To find a crystal among 12 crystals that contain hafnium whose elastic constant C44 equals 81 GPa within 6 GPa, we calculated the elastic constant C44 candidate by candidate using MACE-MPA-0 in MACE. For each candidate, the volume per atom obtained in earlier calculations is given in the table below.

| candidate | structure | volume per atom (Å³) |
|---|---|---|
| HfNb3N4 | P-6m2 | 11.002 |
| Hf3Cr2Al3 | P6_3/mcm | 16.907 |
| ThHfPd6 | P6_3/mmc | 17.463 |
| ZrHfSiGeSe8 | I-4 | 22.981 |
| BaSrHfVO6 | F-43m | 13.436 |
| Zr2Hf2N3 | R3m | 13.598 |
| HfGeN2O | I4mm | 15.529 |
| HfWC2 | P4/mmm | 11.343 |
| Hf3WC4 | Pm-3m | 11.896 |
| HfTaN | P4/nmm | 14.540 |
| HfCoSi2Ge2 | R3m | 16.249 |
| HfCr5CN5 | P3m1 | 8.940 |

Earlier results for crystals that contain hafnium link a larger volume per atom to a lower elastic constant C44 in most cases, and this tendency served as a guide in choosing among them.

We began with Hf3WC4, for which the calculation yields 196 GPa.

This is above the target, so we turned to a crystal with a larger volume per atom, namely ThHfPd6 (17.463 Å³), which gives 54 GPa.

A straight line through the last two results puts the target at a volume per atom of about 16.404 Å³. Of the candidates left, HfCoSi2Ge2 comes nearest, with 16.249 Å³. It gives 83 GPa.

This crystal is therefore the one sought, and the search ended after three runs.